### Finding a chosen formation energy among crystals of four elements

Here the question is which of 11 crystals of four elements gives a formation energy of −0.927 eV/atom. A deviation of 0.100 eV/atom is allowed. The formation energy is calculated candidate by candidate, using PBEsol in VASP.

For each candidate, the mean nearest-neighbour distance has already been calculated. The values are collected below.

```
candidate,mean nearest-neighbour distance (Å)
Ga3SbAsP (Imm2),2.4554
HfTi2SnO8 (P2),1.9465
NbMn2NiO6 (R3),1.9523
GaInSbP (I2_12_12_1),2.4984
MnNiPd2O4 (P2/m),1.9351
Cs2Ge2I3Br3 (Cm),2.9261
Hf2TiNbN4 (R3m),2.1837
HfTiRu2O8 (P4mm),2.0869
Mg3NiSi2O8 (Pmc2_1),1.7602
Zr2Hf2AsC3 (R-3m),2.3372
CuAu2PS4 (I-4),2.2107
```

Among crystals of four elements, a larger mean nearest-neighbour distance mostly goes with a higher formation energy. Earlier results show this. We use it to pick the next candidate.

The first candidate is GaInSbP. Its formation energy comes out at −0.155 eV/atom.

The result is above the target. A crystal with a smaller mean nearest-neighbour distance is needed. Hf2TiNbN4 has a mean nearest-neighbour distance of 2.1837 Å, and it gives −1.773 eV/atom.

Draw a straight line through the last two results. It reaches the target near a mean nearest-neighbour distance of 2.3482 Å. The closest remaining candidate is Zr2Hf2AsC3, with 2.3372 Å. Its result is −0.997 eV/atom.

That is close enough to −0.927 eV/atom. So this crystal is the answer. It took three runs.